Among 11 crystals that contain tungsten, I look for one with a Debye temperature of 632 K, allowing 10 K either way. Each candidate is calculated separately with PET-OMAD-S in UPET.

As a guide, here is the known mean atomic mass of each candidate.

```json
[
  {"candidate": "TiAlW2", "structure": "P4/mmm", "mean atomic mass (u)": 110.6},
  {"candidate": "Ta3V2WC6", "structure": "P-6", "mean atomic mass (u)": 75.1},
  {"candidate": "SrWO3", "structure": "cubic perovskite", "mean atomic mass (u)": 63.9},
  {"candidate": "SrWSe4", "structure": "I4_1/a", "mean atomic mass (u)": 97.9},
  {"candidate": "W5Si9Ge", "structure": "Imm2", "mean atomic mass (u)": 83.0},
  {"candidate": "WMo2O9", "structure": "P-3m1", "mean atomic mass (u)": 43.3},
  {"candidate": "VWSi4", "structure": "P4/mmm", "mean atomic mass (u)": 57.9},
  {"candidate": "TaWMo3", "structure": "Cm", "mean atomic mass (u)": 130.5},
  {"candidate": "W2C", "structure": "P-31m", "mean atomic mass (u)": 126.6},
  {"candidate": "Ta2WCN2", "structure": "Amm2", "mean atomic mass (u)": 97.6},
  {"candidate": "W2Ge", "structure": "I4/mmm", "mean atomic mass (u)": 146.8}
]
```

Within crystals that contain tungsten, the earlier data show that a higher mean atomic mass usually means a lower Debye temperature. This guides which crystal I look at next. I begin the search with Ta2WCN2 and obtain a Debye temperature of 525 K. That is too low, so I turn to a crystal with a lower mean atomic mass: Ta3V2WC6, whose mean atomic mass is 75.1 u. It gives 493 K. The rule of thumb fails for Ta3V2WC6: its result lies further from the target. So the mean atomic mass is only part of the picture, and I keep searching. To bring the value up, I go to a crystal with a lower mean atomic mass: VWSi4 (57.9 u). It gives 634 K. With this crystal I have found the one with 632 K, after three runs in all.